Screening crystals of three elements by formation energy

Which of 11 crystals of three elements gives a formation energy of −1.13 eV/atom? We accept results within 0.07 eV/atom. Calculations use r2SCAN+rVV10 in VASP, one candidate at a time. We already have mean nearest-neighbour distances for all candidates from earlier calculations. They are listed below.

```
candidate     structure  mean nearest-neighbour distance (Å)
Mn3TeO6             R-3                               1.9786
HfMoS4            P-6m2                               2.4778
GeSnSe2            P4mm                               2.7258
Al2GaBi3           Imm2                               2.7381
Zr2SN2            P-3m1                               2.2706
Ti3AlC2        P6_3/mmc                               2.2288
GaBP2             P-4m2                               2.1089
LiCdAs     half-Heusler                               2.7113
PtMoTe4            C2/m                               2.7100
Sn2TeSe          Pmn2_1                               2.8477
Ta6SnPb            Pm-3                               2.7188
```

We pick candidates using earlier results for crystals of three elements. In that group, mean nearest-neighbour distances and formation energies mostly rise together. The first candidate is Ta6SnPb. Its formation energy comes out as 0.05 eV/atom. The result is above the target. The next candidate should have a smaller mean nearest-neighbour distance. We take GaBP2, whose mean nearest-neighbour distance is 2.1089 Å, and get −0.27 eV/atom. Above target. The next choice is Mn3TeO6, with a smaller mean nearest-neighbour distance of 1.9786 Å. Its result is −1.79 eV/atom. After three runs, the search ends without a match. The results point to a mean nearest-neighbour distance between 1.9786 Å and 2.1089 Å for the wanted crystal. No candidate left to try has a mean nearest-neighbour distance in that window. The nearest value came from Mn3TeO6, with −1.79 eV/atom.